Which of 14 films with (10-10) faces has a work function of 3.777 eV, within 0.070 eV? The work function is calculated with PBEsol in SIESTA, one candidate at a time.

For each candidate, previous calculations provide the mean nearest-neighbour distance, as shown below.

| candidate | crystal structure | film | mean nearest-neighbour distance (Å) |
|---|---|---|---|
| CuAuSn2(10-10) | P-3m1 | 7.3 Å | 2.64 |
| Sc(10-10) | hcp | 11.4 Å | 3.11 |
| LiAuSn(10-10) | – | 8 Å, Sn at the surface | 2.82 |
| NiTe2(10-10) | CdI2 type | 10.0 Å | 2.53 |
| Li2ZnAu2Sn(10-10) | – | 8 Å, Zn at the surface | 2.74 |
| TiCuSb(10-10) | P6_3/mmc | 7.8 Å | 2.65 |
| AuSn(10-10) | NiAs type | 11.3 Å | 2.80 |
| CrAg2O2(10-10) | P-3m1 | 5.0 Å | 2.02 |
| Sc3HfPb2(10-10) | – | 9 Å, Hf at the surface | 2.92 |
| MgCd2O3(10-10) | P-3m1 | 11.2 Å | 2.15 |
| RhPb(10-10) | P6/mmm | 16.4 Å | 2.76 |
| SiC(10-10) | NiAs type | 7.4 Å | 1.99 |
| Nb2CN(10-10) | P-3m1 | 10.4 Å | 2.16 |
| Hf(10-10) | – | 11 Å, Hf at the surface | 3.06 |

The choice is guided by earlier results for films with (10-10) faces: in these, a larger mean nearest-neighbour distance mostly accompanies a smaller work function.

First, Li2ZnAu2Sn(10-10) is calculated, giving 3.934 eV. As the value is above the target, LiAuSn(10-10) is tried next, having a larger mean nearest-neighbour distance (2.82 Å). It yields 4.446 eV. Against the rule of thumb, LiAuSn(10-10) lies further from the target. Other factors besides the mean nearest-neighbour distance evidently play a part, and the search goes on. As the value is above the target, Sc(10-10) is tried next, having a larger mean nearest-neighbour distance (3.11 Å). It yields 2.629 eV. A linear estimate places the target at a mean nearest-neighbour distance of about 2.93 Å. Among the remaining candidates, Sc3HfPb2(10-10) is nearest with 2.92 Å, and its result is 3.754 eV. With the target at 3.777 eV, this result is close enough, and the search concludes with this crystal.